### Dependence of the volume per atom of YScGaN3 (P3m1) on biaxial strain in the (0001) plane

At which biaxial strain in the (0001) plane does YScGaN3 (P3m1) reach a volume per atom of 11.232 Å³, within 0.030 Å³? This is determined by calculations with PET-OMAD-S in UPET. Runs exist for -3, -2, -1 and 0 % only. Other settings are not covered.

The first run, at 0 %, gives 11.572 Å³. Value so far: too high. Physically, stretching a crystal usually gives it more volume. The search therefore moves to -2 %, with the result 11.225 Å³. The result matches 11.232 Å³ within the tolerance. The search ends after two runs.